## Screening crystals that contain silicon for a chosen density of states near the Fermi level

Which of these 9 crystals that contain silicon has a density of states near the Fermi level of 0.109 states/eV per atom, within 0.010 states/eV per atom? We calculate the density of states near the Fermi level one candidate at a time with LDA in FLEUR. We used structures already relaxed with rev-vdW-DF2 and did not relax them again. We already have the mean atomic mass of each candidate, shown below.

\begin{tabular}{lrr}
\hline
candidate & structure & mean atomic mass (u) \\
\hline
Si4GeC3 & P3m1 & 28 \\
CdSiSe2 & P-6m2 & 75 \\
Si3GeSnC3 & P3m1 & 39 \\
BeHg2SiC2 & P-6m2 & 77 \\
CdSiGe2Te5 & P3m1 & 103 \\
BeSiN2 & P-6m2 & 16 \\
SiC & WC type & 20 \\
BeSiAs2 & P-6m2 & 47 \\
ZrSi3Ge2C2 & P3m1 & 43 \\
\hline
\end{tabular}

Among crystals that contain silicon, a higher mean atomic mass has mostly gone with a higher density of states near the Fermi level in earlier results. That guides which candidate we try.

First up is BeHg2SiC2, which gives 0.371 states/eV per atom. Too high. We move to a lower mean atomic mass and take Si4GeC3, with 28 u, which gives 0.224 states/eV per atom. Since that is too high, we choose BeSiN2, with a lower mean atomic mass of 16 u, and obtain 0.116 states/eV per atom. That is close enough to 0.109 states/eV per atom. This crystal is the answer, and the search took three runs.